# Search over strain along [001] under uniaxial stress for a chosen density of Sb2O3 (Pccn)

This search sought the strain along [001] under uniaxial stress giving Sb2O3 (Pccn) a density of 5.865 g/cm³, within 0.004 g/cm³. All runs used PET-MAD-S 1.6 with UPET 0.3.1. Runs were possible only at -2.25, -1.5, -0.75 and 0 %.

The first run, at -0.75 %, gave 5.839 g/cm³. The value so far was too low. Since stretching a crystal usually lowers its density, the next run used -1.5 %, which gave 5.867 g/cm³. As this lay within the tolerance, the search stopped here, having used two runs. By interpolation, the exact target of 5.865 g/cm³ lay at about -1.446 %.